Search among crystals of space group Cm that contain arsenic for a target effective hole mass

Which of 13 crystals of space group Cm that contain arsenic has an effective hole mass of 0.20 mₑ within 0.01 mₑ? Candidates are calculated one after the other with PBEsol in the unnamed code. Values of minimum direct gap for each candidate, from earlier calculations, are listed below.

```
candidate      minimum direct gap (eV)
AlIn5As2P4                       0.601
AlB5As2P4                        1.332
AlGa4As4P                        0.943
Ga3SbAsP                         0.344
Al2B4Sb2As3P                     0.494
Ga3In4AsP6                       0.733
AlIn3AsP3                        0.887
Al5In2Sb4AsP2                    0.558
Al2InSb2As                       0.542
Al6As5P                          1.695
Al4AsP3                          1.590
AlGaInAs3                        0.516
Al2InAsP2                        1.592
```

The selection uses a trend from earlier results for crystals of space group Cm that contain arsenic: where the minimum direct gap is larger, the effective hole mass is mostly larger.

First run: AlGaInAs3, with an effective hole mass of 0.09 mₑ. Too low. Moving to a larger minimum direct gap, the next run is AlGa4As4P (minimum direct gap 0.943 eV), with a result of 0.14 mₑ. A linear estimate from the last two results gives a minimum direct gap of roughly 1.455 eV. The closest remaining candidate is AlB5As2P4 (1.332 eV), with a result of 0.25 mₑ. The three runs completed do not yield the wanted crystal. Taken together with the search rule, they bound its minimum direct gap between 0.943 eV and 1.332 eV. None of the candidates not yet computed has a minimum direct gap in that interval, so the search stops here. The closest result was AlB5As2P4's, at 0.25 mₑ.